The task is to find the biaxial strain in the (100) plane at which the energy above the undeformed crystal of VOF3 (Pnc2) reaches 1.42 meV/atom, within 0.09 meV/atom, using PBE+D3(BJ) calculations in VASP. Runs are possible at -1.5, -0.75, +0.75 and +1.5 % only, so the answer has to be one of these settings.

At +0.75 %, the first run yields -0.31 meV/atom. A second run at +1.5 % is needed, because the value is too low and one point alone does not show the direction. It gives -0.40 meV/atom.

The last step went the wrong way, so the next run is at -0.75 %, on the other side. It gives 0.54 meV/atom. Further along in the same direction, the run at -1.5 % gives 1.36 meV/atom. That result lies close enough to 1.42 meV/atom, so no further run is needed.

The complete set of runs, in the order in which they were made, is given in the table below.

```
strain (%)  energy above the undeformed crystal (meV/atom)
0.75                                                 -0.31
1.5                                                  -0.40
-0.75                                                 0.54
-1.5                                                  1.36
```